We search among 8 crystals of space group Cm that contain tin for one with a volume per atom of 21.736 Å³ within 0.400 Å³, computing one candidate after the other with PBEsol in GPAW. The candidates and their known mean atomic masses:

```json
[
  {"candidate": "Si5Ge2SnC4", "mean atomic mass (u)": 38},
  {"candidate": "Sn4Te3S5", "mean atomic mass (u)": 85},
  {"candidate": "Si3Ge4Sn3", "mean atomic mass (u)": 73},
  {"candidate": "GeSnSeS", "mean atomic mass (u)": 76},
  {"candidate": "Ni3Sn2Sb2", "mean atomic mass (u)": 94},
  {"candidate": "Si7Sn", "mean atomic mass (u)": 39},
  {"candidate": "GeSnPb3", "mean atomic mass (u)": 163},
  {"candidate": "SiGe2Sn3", "mean atomic mass (u)": 88}
]
```

Among crystals of space group Cm that contain tin, a higher mean atomic mass mostly goes with a larger volume per atom, according to earlier results. This guides our choice of candidates.

The search begins with SiGe2Sn3 and obtains 27.844 Å³. The value lies above the target, so the next candidate has a lower mean atomic mass: Si7Sn at 39 u, giving 21.615 Å³. The result satisfies the target 21.736 Å³, so the search ends here. It takes two runs.